The task is to find the strain along [0001] under uniaxial stress at which InAlN2 (P3m1) has a transverse strain of -0.716 %, within 0.080 %. For this, calculations are made with PBEsol in the unnamed plane-wave code. For this question, the settings at which runs can be carried out are -3, -1.5, +1.5 and +3 %, and no others.

A value of 0.434 % is found in the first run, which is made at -1.5 %. A value that is too high has been obtained. As a crystal that is stretched in one direction usually shrinks across it, the next run is made at +1.5 %. This run yields -0.392 %. A linear estimate from the last two runs puts the target at about +2.7 %. Since the nearest setting that can be used is +3 %, the next run is made there. It gives -0.746 %. The difference from the target, -0.716 %, is now within the tolerance, so the search can be ended.